**Finding the biaxial strain in the (001) plane that gives Si (diamond) a target mean nearest-neighbour distance**

Target: a mean nearest-neighbour distance of 2.3759 Å for Si (diamond), to within 0.0010 Å, by varying the biaxial strain in the (001) plane. Calculations were done with PET-MAD-S 1.6 in UPET 0.3.1. The settings open to us are limited to -1, 0, +1 and +2 %.

The run at 0 % comes out at 2.3576 Å. The current value is too low. As stretching a crystal usually moves its atoms apart, +1 % is the sensible next step, and it gives 2.3671 Å. The last two points, joined by a straight line, meet the target at about +1.9 %. We used +2 %, the nearest setting, which gives 2.3764 Å. That meets the tolerance, and the search finishes after three runs.